To find the biaxial strain in the (100) plane at which the strain normal to the plane of AlCuGeSe4 (I-4) is 2.0 %, within 0.2 %, I ran a series of calculations with PET-MAD-S 1.6 in UPET 0.3.1. The settings open to us are -2, -1, +1 and +2 %, and no other values can be run.

My starting point was +1 %, and the result there was -1.0 %. Since the value was too low and a crystal that is stretched in a plane usually gets thinner across it, the sensible next step was -1 %. It gave 1.0 %. A linear estimate from the last two runs gives roughly -2.0 %, and since -2 % is the nearest available setting, I ran that and obtained 2.0 %. Since this lies within the tolerance, the search was complete after three runs.

For reference, the table below lists every run from above in the order it was done.

```
strain (%)  normal strain (%)
1                        -1.0
-1                        1.0
-2                        2.0
```